For SnO2 (rutile), the minimum direct gap is to be brought to 3.31 eV, within 0.04 eV, by choosing the pressure. Calculations with GLLB-SC in GPAW at different settings settle the question. All structures had been relaxed with PBEsol before the properties were calculated with a different method. Calculations are available only at 0, 1.5, 3 and 6 GPa, so the answer has to be chosen from among these settings.

Starting at 6 GPa, the result is 3.38 eV. We started at one end of the available settings, and the value there is too high. Only the settings on the opposite side can help, so the next run uses 1.5 GPa and yields 3.09 eV. The target now lies between the results at 1.5 GPa and 6 GPa, so the next run is at 3 GPa, between the two. It gives 3.19 eV. The search therefore stops without success. The results for 3 GPa and 6 GPa, two neighbouring settings, enclose 3.31 eV, but neither is within the tolerance. We report 6 GPa as the closest, with 3.38 eV, and note that a straight line between the two results reaches the target at about 4.9 GPa.